The task was to find which of 9 crystals of two elements had a band gap of 1.7 eV, within 0.1 eV. The band gap was calculated with SCAN in VASP 6.6.1 for one candidate at a time. Structural relaxation had been carried out earlier with rVV10, and the relaxed structures were used as given.

The mean atomic mass of each candidate was already known and is listed below.

| candidate | mean atomic mass (u) |
|---|---|
| BN (P-6m2) | 12.41 |
| PdTe2 (Pa-3) | 120.54 |
| AlN (P-6m2) | 20.49 |
| MoSe2 (R3m) | 84.63 |
| PdSe2 (Pa-3) | 88.12 |
| BP (P6_3/mmc) | 20.89 |
| SnO (Pmn2_1) | 67.35 |
| GeO (Cmce) | 44.31 |
| SnO (Cmce) | 67.35 |

The choice of the next candidate followed earlier results for crystals of two elements, in which a higher mean atomic mass was mostly accompanied by a smaller band gap.

The first candidate was AlN, whose band gap came out at 2.4 eV. With the result too high, we chose GeO, whose mean atomic mass of 44.31 u was higher. Its calculation gave 2.1 eV. A linear estimate from the last two results placed the target near a mean atomic mass of 76.07 u. The closest remaining candidate was MoSe2 (84.63 u), which gave 1.0 eV. That was too low, so a crystal with a lower mean atomic mass came next: SnO (Pmn2_1), whose mean atomic mass was 67.35 u. It gave 1.7 eV. With this result close enough to 1.7 eV, the search among the crystals was complete.